Picking a crystal by its density from crystals of space group Cmmm

One of 11 crystals of space group Cmmm is wanted whose density is 9.1 g/cm³ within 0.2 g/cm³. The density comes from PET-OMat-S runs in UPET 0.3.1, one crystal per run. The candidates and their known mean atomic mass:

| candidate | mean atomic mass (u) |
|---|---|
| TiNbO4 | 34.13 |
| Cu3Ag | 74.63 |
| Mg3Sn | 47.91 |
| ZrHfNi4Si4 | 61.68 |
| BaCu3O4 | 49.00 |
| MnNi2Pd2Pt3 | 121.30 |
| FeRu | 78.46 |
| GaIn3 | 103.55 |
| In3Ni2Au | 109.80 |
| LaGa2Ni | 84.26 |
| Mn3Co2PtGe6 | 76.13 |

In earlier results for crystals of space group Cmmm, mean atomic masses and densities mostly rise together: a higher mean atomic mass, a higher density. The selection follows this trend. We start with TiNbO4 and obtain 4.9 g/cm³. The value falls short of the target, so the next candidate has a higher mean atomic mass. Cu3Ag, at 74.63 u, gives 9.2 g/cm³. This crystal matches the target value 9.1 g/cm³, so the search stops after two runs.